Using LAK in VASP, I searched for the biaxial strain in the (11-20) plane at which the calculated density of SiGe (wurtzite) equals 3.654 g/cm³ to within 0.010 g/cm³. Calculations can be carried out only at the following settings: -2.4, -1.2, 0, +1.2 and +2.4 %.

My first run used 0 % and gave a value of 3.805 g/cm³. Given that stretching a crystal usually lowers its density, and that the value so far was too high, the appropriate next setting was +2.4 %. At this setting I found 3.656 g/cm³. With this value inside the tolerance, I stopped the search after two runs in total.